Which of 15 crystals that contain bromine has a band gap of 1.7 eV, within 0.2 eV? To find out, we calculate the band gap with PBEsol in GPAW 26.7.0 for one candidate after another.

For each candidate, the formation energy from earlier calculations is as follows.

| candidate | formation energy (eV/atom) |
|---|---|
| CsRbPdBr3Cl3 (C2) | -1.220 |
| LiBr (rock salt) | -1.681 |
| Cs2SiI5Br (I4mm) | -1.119 |
| CsSnBr2Cl (Pmmm) | -1.366 |
| Ag2AuBr3 (P-3m1) | -0.201 |
| Cs6Br4O (R-3c) | -1.704 |
| Cu2IBr (R3m) | -0.293 |
| K2GeSnBr6 (Pm) | -1.236 |
| Cs4Sn4Br5Cl7 (Pm) | -1.436 |
| Cs2SnPbIBr5 (Pmmm) | -1.340 |
| BaBiS2Br (I4mm) | -1.146 |
| Zn2AsBr (P3m1) | -0.341 |
| Cs3RbIBrCl2 (P4/mmm) | -1.873 |
| RbCaBr3 (cubic perovskite) | -2.070 |
| VMnBi2Br2 (Pm) | -0.150 |

We rely on a trend seen in earlier results for crystals that contain bromine. Those with a higher formation energy mostly have a smaller band gap.

For the first candidate, Cs3RbIBrCl2, the band gap comes out as 4.1 eV.

The result lies above the target, so the search moves to a higher formation energy. Cs2SiI5Br, at -1.119 eV/atom, gives 0.2 eV.

The last two results, joined by a straight line, suggest a formation energy of about -1.409 eV/atom. Among those left, Cs4Sn4Br5Cl7 (-1.436 eV/atom) is closest. The result is 2.7 eV.

A linear estimate from the last two results points to a formation energy of about -1.309 eV/atom. The closest candidate left is Cs2SnPbIBr5, at -1.340 eV/atom. It gives 0.6 eV.

The value lies below the target. The next candidate, CsSnBr2Cl, has a lower formation energy of -1.366 eV/atom and yields 1.6 eV.

That matches the target of 1.7 eV, so this crystal is the one sought.